For LaCuO2 (R-3m), the biaxial strain in the (11-20) plane is varied until the mean nearest-neighbour distance reaches 1.9368 Å within 0.0030 Å, with each run calculated by PET-MAD-S 1.6+D3(BJ) in UPET 0.3.1. At settings other than -3, -1.5, 0, +1.5 and +3 %, no runs could be done.

We start at 0 %, which gives 1.9524 Å.

Up to this point the value was too high. It is known that stretching a crystal usually moves its atoms apart, so the search moved to -3 % and obtained 1.9195 Å.

A linear estimate from the last two runs puts the target at about -1.4 %, so the next run is at -1.5 %, the nearest setting available. It gives 1.9359 Å.

The target is reached at -1.5 %, where the value is 1.9359 Å. The search took three runs.